Screening crystals of space group R-3c for a chosen elastic constant C11

Which of 12 crystals of space group R-3c reaches an elastic constant C11 of 189.51 GPa, within 10.00 GPa? Each candidate is calculated in turn with r2SCAN in the unnamed code.

For each candidate the mean nearest-neighbour distance is known from earlier calculations and appears in the following table.

| candidate | mean nearest-neighbour distance (Å) |
|---|---|
| Ga2O3 | 1.93 |
| Ni2CuSn3 | 2.54 |
| AlBO3 | 1.49 |
| GaBO3 | 1.50 |
| Y2O3 | 2.24 |
| Rh2O3 | 2.03 |
| In2S3 | 2.57 |
| In2O3 | 2.13 |
| Al2O3 | 1.86 |
| AlInO3 | 1.94 |
| Sc2O3 | 2.06 |
| Ga2S3 | 2.39 |

For crystals of space group R-3c, earlier results show that a larger mean nearest-neighbour distance mostly goes with a lower elastic constant C11, and this guides the choice.

For Al2O3, the first candidate, the elastic constant C11 comes out as 500.12 GPa. Too high. Moving to a larger mean nearest-neighbour distance, the next candidate is In2S3 (2.57 Å), which gives 131.73 GPa. The last two results, joined by a straight line, point to a mean nearest-neighbour distance of about 2.46 Å. Of the remaining crystals, Ga2S3, with 2.39 Å, is closest and gives 160.31 GPa. Drawn through the last two results, a straight line meets the target at a mean nearest-neighbour distance of about 2.21 Å. Nearest among those left is Y2O3, at 2.24 Å. It yields 271.47 GPa. The search ends here. Its guiding rule and the values found so far require a mean nearest-neighbour distance between 2.24 Å and 2.39 Å, a range that none of the untried candidates occupies. The closest value, 160.31 GPa, was found for Ga2S3.